The aim is to find, among 13 crystals of space group C2/m, one with a formation energy of -0.84 eV/atom (tolerance 0.08 eV/atom). Each candidate is calculated in turn with PBE in Quantum ESPRESSO. Each candidate's mean nearest-neighbour distance, from earlier calculations:

| candidate | mean nearest-neighbour distance (Å) |
|---|---|
| HfTaC2 | 2.255 |
| ZrTiO4 | 1.980 |
| WMoN2 | 2.173 |
| Sc2AlN3 | 2.142 |
| Sc2AlInN4 | 2.175 |
| NaLiNi2O4 | 1.984 |
| Pb4TeS3 | 3.038 |
| Sc3InN4 | 2.239 |
| WMo2N3 | 2.174 |
| YSc6InN8 | 2.250 |
| Mg4ZnO5 | 2.125 |
| TiGe3O8 | 1.904 |
| CsLaNi4As4 | 2.540 |

Among crystals of space group C2/m, a larger mean nearest-neighbour distance has mostly gone with a higher formation energy in earlier results. The choice follows this.

The search begins with Pb4TeS3, at -0.49 eV/atom. Too high. Next is CsLaNi4As4, with the smaller mean nearest-neighbour distance of 2.540 Å, giving -0.47 eV/atom. The result for CsLaNi4As4 moved away from the target, against the rule of thumb, so the mean nearest-neighbour distance is not all that counts. The search continues. Since the value is too high, we pick HfTaC2 with its smaller mean nearest-neighbour distance (2.255 Å) and obtain -0.85 eV/atom. The result is within tolerance, so this is the crystal sought, and the search ends after three runs.